### Finding the strain along [100] under uniaxial stress at which TaCo2Ru (P4/mmm) reaches a target density

To find the strain along [100] under uniaxial stress at which the density of TaCo2Ru (P4/mmm) is 13.21 g/cm³, within 0.01 g/cm³, I ran a series of calculations with PET-OMAD-S in UPET 0.3.1. Runs are possible only at -1.2, 0, +1.2 and +2.4 %, so that is the set of settings to choose from.

I started at 0 % and got 13.25 g/cm³. The value so far was too high, and since stretching a crystal usually lowers its density, the next setting had to lie on the side that corrects this. I chose +1.2 %, which gave 13.21 g/cm³. Since this lies within the tolerance, the search was complete after two runs.